This section follows a search for the pressure that brings the lattice parameter a of Si5Ge6Pb (P3m1) to 3.9575 Å, with a tolerance of 0.0010 Å, based on r2SCAN runs in the unnamed code. Runs are available at 0, 0.5, 1 and 1.5 GPa and at no other settings, which means the setting in question can only be one of these.

The search begins at 0 GPa, where the result is 3.9756 Å.

It is known that pressure usually shortens the lattice parameters. With the current value too high, this pointed the search toward 1 GPa, and the run there gave 3.9575 Å. This lies within the tolerance, so the search ends here after two runs.